**Finding the share of Mg replaced by Zn that gives MgO (rock salt) the wanted band gap**

The question is simple to state: what share of Mg replaced by Zn gives MgO (rock salt) a band gap of 4.550 eV, to within 0.200 eV? Calculations with G0W0@PBE in VASP provide the answer. The geometries were fixed in advance by a relaxation with PBEsol, and these calculations used them as they were. The settings at which I am able to carry out runs are 0, 25, 50, 75 and 100 %.

At 50 % the calculation gives 3.481 eV. The value is too low. With only one run I cannot tell in which direction to move, so I try 25 % next and obtain 4.463 eV. This result lies within the tolerance of the target value, so no further run is needed.